From 11 crystals that contain gallium, a crystal is to be identified whose formation energy is -0.2772 eV/atom, within 0.0100 eV/atom. The formation energy is obtained one candidate at a time from PET-OMat-S calculations in UPET 0.3.1. Earlier calculations give the following values of mean nearest-neighbour distance for the candidates.

```
candidate     structure  mean nearest-neighbour distance (Å)
GaAgHg2Se3S          Cm                                2.481
GaInGeSe4         I-4m2                                2.611
AlGaIn2Sb4         Fmm2                                2.740
GaInBiSb            R3m                                2.805
Al2GaInN4            Cm                                1.942
Al4GaInAs6         C222                                2.500
Li2AlGaGe2         Ima2                                2.604
AlGaBP3            P3m1                                2.177
Al2Ga2SbAs2P       Aem2                                2.472
GaIn3Te2Se2        F222                                2.911
AlGa5Sb3As3          R3                                2.549
```

Among crystals that contain gallium, a larger mean nearest-neighbour distance has in earlier results mostly gone with a higher formation energy, and the search is guided accordingly.

The search begins with Li2AlGaGe2. Its formation energy is calculated to be -0.2893 eV/atom.

As the value falls short of the target, the next candidate should have a larger mean nearest-neighbour distance. This is GaInGeSe4, at 2.611 Å, which gives -0.2773 eV/atom.

This lies within the tolerance, and the crystal is accordingly the one sought.